For HfSnS4 (P-3m1), we search for the pressure at which the density equals 5.43 g/cm³ within 0.01 g/cm³. All runs use PBE+D3(BJ) in VASP 6.6.1. Only 0, 0.5, 1 and 2 GPa are available as settings for the runs.

A first run at 0 GPa returns 5.34 g/cm³.
The current result is too low. We use the fact that pressure raises the density and choose 0.5 GPa as the next setting. This run gives 5.43 g/cm³.
We accept this result, since it falls within the tolerance around the target 5.43 g/cm³. The search ends after two runs.